Calculations with SevenNet-0 in SevenNet were used to find which of 10 crystals of space group Pmc2_1 has a maximum zone-centre phonon frequency without LO shift of 239.7 cm⁻¹, within 4.0 cm⁻¹. We calculated one candidate at a time. The bulk modulus of each candidate is known from earlier calculations and is listed below.

| candidate | bulk modulus (GPa) |
|---|---|
| CoNi3Si2 | 178.92 |
| Pd2SiGe | 122.89 |
| ZrWSi2 | 182.89 |
| TiNi2MoSi2 | 187.72 |
| CoNiSiGe | 161.18 |
| Ni2SiGe | 148.39 |
| VNiRu2Si2 | 195.14 |
| Ga2FeCo | 104.43 |
| HfWSi2 | 190.24 |
| TiWSi2 | 197.31 |

Earlier results for crystals of space group Pmc2_1 show that those with a higher bulk modulus mostly have a higher maximum zone-centre phonon frequency without LO shift. This trend guides the choice of candidates. For the first candidate, HfWSi2, the maximum zone-centre phonon frequency without LO shift came out as 404.6 cm⁻¹. To lower the result, the next candidate needed a lower bulk modulus. Ga2FeCo, with 104.43 GPa, gave 239.1 cm⁻¹. It is therefore the crystal that was looked for. The search required two runs.